# Selecting among crystals of space group I4/mmm by longitudinal speed of sound

Which of 14 crystals of space group I4/mmm has a longitudinal speed of sound of 5.3 km/s, within 0.2 km/s? We answer this by calculating the longitudinal speed of sound of one candidate after another with PET-MAD-S 1.6 in UPET. Earlier calculations give the volume per atom for every candidate, as listed in the following table.

| candidate | volume per atom (Å³) |
|---|---|
| LaAl8Cu4 | 15.463 |
| Li2InPb | 20.774 |
| Ba2ZnH6 | 13.555 |
| TiAl3 | 15.645 |
| SrLaBi | 36.303 |
| Zr2HfCN2 | 12.263 |
| V2In | 15.791 |
| Zn2CdBr4F2 | 24.499 |
| Ti2Nb2C3N | 10.648 |
| Y2AlIn5 | 23.567 |
| NbGe2 | 16.212 |
| In3AsP2 | 21.469 |
| Hf4NbN5 | 11.492 |
| Hf3C2N | 12.198 |

For crystals of space group I4/mmm, earlier results indicate that the longitudinal speed of sound is mostly lower where the volume per atom is larger. This trend guides the search. TiAl3 is calculated first and gives a longitudinal speed of sound of 7.9 km/s. The value is too high. We therefore turn to Zn2CdBr4F2, whose volume per atom is larger at 24.499 Å³, and obtain 3.6 km/s. From the last two results, a linear estimate suggests a volume per atom of about 20.999 Å³. Among the remaining crystals, Li2InPb (20.774 Å³) is closest, and its value is 2.9 km/s. The result for Li2InPb moved away from the target, against the rule of thumb, so the volume per atom is not the only factor. The search continues. Since the result falls short of the target, the next candidate has a smaller volume per atom. This is V2In (15.791 Å³), which gives 5.5 km/s. This crystal meets the target, and no further candidates are examined.